Selection from crystals of space group Pmm2 by bulk modulus

To identify which of 10 crystals of space group Pmm2 has a bulk modulus of 278.6 GPa, within 8.0 GPa, candidates are calculated singly with MACE-MPA-0 in MACE 0.3.16.

Previously calculated values of volume per atom are as follows.

| candidate | volume per atom (Å³) |
|---|---|
| AgPt2IrMo4 | 15.4 |
| Hf2Ti2CN3 | 10.8 |
| Al2InBSb2P2 | 23.5 |
| NbVN2 | 10.0 |
| CsRbNa4B2O6 | 14.7 |
| Nb3Co3Ru5Mo | 14.3 |
| TaNbAsP | 16.5 |
| ScCuSO | 14.7 |
| Co7W | 11.4 |
| CrFeNiPt | 12.9 |

The choice of candidates follows a trend seen in earlier results for crystals of space group Pmm2, where a larger volume per atom mostly goes with a lower bulk modulus. Candidate 1 is ScCuSO, and the result is 93.0 GPa. With the result too low, the search turns to a smaller volume per atom. NbVN2, with 10.0 Å³, gives 313.8 GPa. Drawing a straight line through the two latest results gives a volume per atom of roughly 10.7 Å³. Among the candidates left, Hf2Ti2CN3 (10.8 Å³) is closest and gives 273.8 GPa. This lies inside the tolerance, which identifies this crystal as the one sought.